The task is to identify, among 13 selenium-doped crystals, one with a substitution energy of 2.67 eV within 0.20 eV. Calculations with SevenNet-0 in SevenNet are carried out for one candidate at a time. For each candidate, the change in volume per atom has been determined in earlier calculations. These values are as follows.

```
candidate  crystal structure                      defect  change in volume (%)
In3SbAsN                P3m1  Se-doped, cell of 24 atoms                  1.81
HfN                rock salt  Se-doped, cell of 32 atoms                  4.51
Al2AsP                    Pm  Se-doped, cell of 24 atoms                 -0.33
TaNb2N3                P-6m2  Se-doped, cell of 24 atoms                  5.03
LaCl3                 P6_3/m  Se-doped, cell of 24 atoms                  1.88
Ta6C2N                  P312  Se-doped, cell of 27 atoms                  4.56
InAs             zinc blende  Se-doped, cell of 32 atoms                  0.67
FeAsS                 P2_1/c  Se-doped, cell of 36 atoms                  0.33
KS                     P-62m  Se-doped, cell of 36 atoms                  0.73
Ga3SbAsP                P3m1  Se-doped, cell of 24 atoms                 -1.73
ZrTiCN                   R3m  Se-doped, cell of 28 atoms                  4.27
GaAlAs2                P-4m2  Se-doped, cell of 32 atoms                 -0.01
Ga2AsP                    C2  Se-doped, cell of 36 atoms                  0.82
```

For selenium-doped crystals, a larger change in volume per atom has mostly been accompanied by a higher substitution energy in earlier results. This relation is used to direct the search.

The first candidate is Se-doped InAs, whose substitution energy comes out as -0.40 eV. As the value is too low, the search moved to a larger change in volume per atom, taking Se-doped ZrTiCN (4.27 %). The outcome was 2.76 eV. This crystal is therefore the one sought, and the search is concluded after two runs.